This section looks for a crystal among 17 crystals that contain silicon whose transverse speed of sound is 2.61 km/s, within 0.04 km/s. Candidates are calculated one after another with SevenNet-0 in SevenNet. The mean atomic mass is already known for every candidate and is listed below.

| candidate | structure | mean atomic mass (u) |
|---|---|---|
| Si7Ge3Sn2 | P3m1 | 54.33 |
| NiPtRu2Si4 | Pm | 71.03 |
| CoPdSi | Pm | 64.48 |
| Si5Ge3Sn2 | Cm | 59.57 |
| HfTiNb2Si8 | Cm | 53.07 |
| Hf6SiSnO16 | C2/m | 61.40 |
| HfTiW2Si4 | Pmm2 | 88.30 |
| HfTiNb2Si8 | P2 | 53.07 |
| ZrWSi2 | Pmc2_1 | 82.81 |
| NiIrSi2 | Pmm2 | 76.77 |
| Ni3IrSi4 | Pm | 60.08 |
| NbSiC2 | P-4m2 | 36.25 |
| Cd2SiGeP4 | I-4 | 56.18 |
| WSiC2 | Cm | 58.99 |
| HfCoSi | half-Heusler | 88.50 |
| Zr2HfSi3O12 | P2 | 35.40 |
| BeFeCoSi | F-43m | 37.97 |

Among crystals that contain silicon, a higher mean atomic mass has mostly gone with a lower transverse speed of sound in earlier results, and the search uses this as a guide. A first calculation for WSiC2 yields a transverse speed of sound of 2.48 km/s. The result falls short of the target. Moving to a lower mean atomic mass, the next candidate is HfTiNb2Si8 (Cm) (53.07 u), which gives 2.79 km/s. A straight line through the last two results puts the target at a mean atomic mass of about 56.51 u. Of the remaining candidates, Cd2SiGeP4 comes nearest (56.18 u), and it gives 2.26 km/s. Too low. The search turns to Si7Ge3Sn2, whose mean atomic mass of 54.33 u is lower, and finds 2.62 km/s. The search ends here, since this crystal meets the target of 2.61 km/s.